Selecting, from crystals that contain niobium, a crystal of given formation energy

This section searches 9 crystals that contain niobium for one whose formation energy equals −0.732 eV/atom, allowing a deviation of 0.040 eV/atom. Each candidate is calculated separately in GPAW with r2SCAN.

The mean nearest-neighbour distance of each candidate is known from earlier calculations and is listed in the following table.

| candidate | structure | mean nearest-neighbour distance (Å) |
|---|---|---|
| Nb3Sn | Pm-3n | 2.7296 |
| KNbS3 | R3m | 2.4936 |
| TiNb2CoCu6 | P4mm | 2.4989 |
| NbCu3Te4 | I-42m | 2.5864 |
| TaNbMo2As8 | P1 | 2.5863 |
| TiNbAlC | P-3m1 | 2.3284 |
| TaNb3As2P2 | Cm | 2.5588 |
| LaLuTaNbO8 | P2 | 1.9767 |
| TaNbP2 | Pmmn | 2.5085 |

The choice of candidates draws on earlier results for crystals that contain niobium, which indicate that a larger mean nearest-neighbour distance mostly goes together with a higher formation energy.

The calculation for TiNb2CoCu6, taken first, gives 0.047 eV/atom. This value is too high, so a crystal with a smaller mean nearest-neighbour distance is considered next: TiNbAlC, whose mean nearest-neighbour distance is 2.3284 Å. It gives −0.740 eV/atom. As this value is within the tolerance of the target, the search is concluded, and this crystal is the one sought.